Screening crystals of space group Pc by effective electron mass

We calculate the effective electron mass of 8 crystals of space group Pc one after another, with rev-vdW-DF2 in VASP, until one lands within 0.030 mₑ of 0.299 mₑ.

The table lists the band gap of every candidate, taken from earlier calculations.

\begin{tabular}{lr}
\hline
candidate & band gap (eV) \\
\hline
GePbO2 & 1.571 \\
GaSeBr7 & 1.992 \\
GeSeS & 1.217 \\
Ge4TeSeS2 & 0.523 \\
SnPbCl2O2 & 2.250 \\
Ge4Se3S & 0.775 \\
Sn2Se3S & 0.469 \\
SnSeS & 1.018 \\
\hline
\end{tabular}

For crystals of space group Pc, earlier results link a larger band gap to a larger effective electron mass in most cases. The search uses this to pick candidates. The search begins with GaSeBr7, whose effective electron mass is 1.589 mₑ. The result exceeds the target. We move to a smaller band gap and pick Sn2Se3S (0.469 eV), which gives 0.296 mₑ. That is within the tolerance, so this crystal is the one sought. The search stops here.